Target: a density of 8.19 g/cm³ for NbN (WC type), give or take 0.01 g/cm³. The setting to find is the strain along [0001] under uniaxial stress. Calculations are done with WC in SIESTA. The available settings are -1, 0, +1 and +2 %. There are no runs at any other setting.

The first run is at 0 % and gives 8.24 g/cm³.

The value so far is too high. Since stretching a crystal usually lowers its density, the next setting to try is +2 %, on the side that this points to. It gives 8.14 g/cm³.

Draw a straight line through the last two points: it hits the target near +1.0 %. We take +1 %, the closest setting, and get 8.19 g/cm³.

That is within the tolerance, so the search stops here.